Find the biaxial strain in the (001) plane that brings the density of K2NaCl3 (I4/mmm) to 2.109 g/cm³ within 0.006 g/cm³. Calculations use vdW-DF-cx in SIESTA. Restrict the search to -3, -2, -1 and 0 %, since these are the only settings at which runs can be carried out.

The first run, at -1 %, gives 2.030 g/cm³. The value so far is too low. Since stretching a crystal usually lowers its density, the next setting to try is -3 %, which gives 2.107 g/cm³. The result agrees with the target of 2.109 g/cm³ within the tolerance, so no further runs are needed.